Locating a target strain normal to the plane for MoAs (Pnma) by varying the biaxial strain in the (001) plane

Calculations with the chgnet package, using CHGNet 0.3.0, are employed to determine the biaxial strain in the (001) plane at which the strain normal to the plane of MoAs (Pnma) equals -2.7 % to within 0.3 %. Calculations are, however, available only at -2, -1, +1 and +2 %, so the answer must be drawn from these settings alone.

We begin at +1 %, which gives -1.1 %.

Because a crystal that is stretched in a plane usually gets thinner across it, a value that is too high indicates which side of the range to explore. The next run, at +2 %, yields -2.5 %.

This falls within the tolerance, and the search concludes after two runs.